## Which of the films that contain magnesium has the wanted electron affinity?

Which of 15 films that contain magnesium has an electron affinity of 3.24 eV, within 0.10 eV? We calculate the electron affinity with HSE06@PBE in GPAW 26.7.0, one candidate at a time. Before these calculations, all structures were relaxed with a different method, r2SCAN. The band gap of each candidate is known from earlier calculations and is listed in the table below.

```
candidate          crystal structure                    film  band gap (eV)
SrMgSe2(110)                  P4/mmm                  14.8 Å           1.84
MgSnAs2(110)                   I-42d                  10.8 Å           1.40
Mg2PCl(11-20)                  P-6m2                  13.4 Å           2.33
MgCdTe2(11-20)                   R3m                   4.6 Å           3.11
MgCdS2(11-20)                   P3m1                   4.1 Å           3.91
MgO(001)                           –  8 Å, Mg at the surface           5.16
MgC2(001)                     I4/mmm                  11.2 Å           3.55
MgHf2O5(001)                    Cmcm                  10.4 Å           5.16
MgPbS2(010)                     Pmmn                  11.4 Å           2.17
MgF2(001)                       Pa-3                   4.9 Å           8.07
MgCd2Te2Se(010)                   Cm                  11.2 Å           2.39
MgZn2Cd3O6(10-10)               P31m                   5.1 Å           2.79
Mg4Se3S(11-20)                 P-6m2                  11.1 Å           3.09
MgZnO2(010)                   Pmc2_1                  11.2 Å           3.51
Mg4Zn3O7(100)                   C2/m                   9.5 Å           3.33
```

We can use a trend from earlier results for films that contain magnesium: those with a larger band gap mostly show a smaller electron affinity.

We start with Mg4Zn3O7(100), which gives 2.39 eV.

Because the last result is too low, the next choice is SrMgSe2(110), a crystal with a smaller band gap (1.84 eV). It gives 3.18 eV.

That is within the tolerance, so the search ends with this crystal.